The biaxial strain in the (111) plane needed for a given volume per atom of CsClO4 (F-43m)

This section finds the biaxial strain in the (111) plane at which the volume per atom of CsClO4 (F-43m) comes to 23.273 Å³, within 0.050 Å³, using calculations with revPBE in SIESTA. Calculations are available only at 0, +1.2, +2.4 and +3.6 %.

The calculation at +3.6 %, the first in the series, gives 23.921 Å³. So far the value is too high. It is known that stretching a crystal usually gives it more volume, and this points to +2.4 % as the next setting. The calculation there gives 23.685 Å³. The last two runs, joined by a straight line, point to about +0.3 %. The nearest setting on offer is 0 %. It gives 23.169 Å³. Since the target falls between the values at 0 % and +2.4 %, a run is made at +1.2 %, which lies in between. It gives 23.439 Å³. Since 0 % and +1.2 % are neighbouring settings whose results bracket the target of 23.273 Å³, and neither is within the tolerance, no setting fits. The best available is 0 %, giving 23.169 Å³. Joining the two results by a straight line suggests about +0.5 %.

The table below lists all of these runs in the order in which they were made.

```
strain (%)  volume per atom (Å³)
3.6                       23.921
2.4                       23.685
0                         23.169
1.2                       23.439
```